# Memo: which of the crystals that contain titanium meets the wanted density of states near the Fermi level

Out of 8 crystals that contain titanium, I want one whose density of states near the Fermi level comes to 0.73 states/eV per atom within 0.04 states/eV per atom. The calculations use PBEsol in GPAW, and I do them for one candidate at a time. The table below lists the mean nearest-neighbour distance of each candidate from earlier calculations.

```
candidate         structure  mean nearest-neighbour distance (Å)
Ti2MnAl2FePt2         P-4m2                               2.5963
Ti2TaNb2N5             C2/m                               2.1257
TiTa                   P3m1                               2.8712
Hf3TiB4                Cmmm                               2.3323
TiAl                 P4/nmm                               2.7536
TiCuPt         half-Heusler                               2.4941
TiAu2                I4/mmm                               2.7957
ZrTiN2                P-6m2                               2.1752
```

My choice follows a trend from earlier results for crystals that contain titanium: a larger mean nearest-neighbour distance mostly means a higher density of states near the Fermi level.

For Ti2MnAl2FePt2, the first candidate, I get 0.28 states/eV per atom.

Since the result is below the target, I picked a crystal with a larger mean nearest-neighbour distance: TiTa, at 2.8712 Å. It gives 1.45 states/eV per atom.

The straight line through the last two results meets the target near a mean nearest-neighbour distance of 2.7020 Å, so I ran TiAl, whose mean nearest-neighbour distance of 2.7536 Å is the closest left. It gives 0.94 states/eV per atom.

Result: no match. Based on the results so far and the search rule, the crystal I am looking for should have a mean nearest-neighbour distance between 2.5963 Å and 2.7536 Å, but none of the untried candidates falls in that range. The closest was TiAl, at 0.94 states/eV per atom. Total effort: three runs.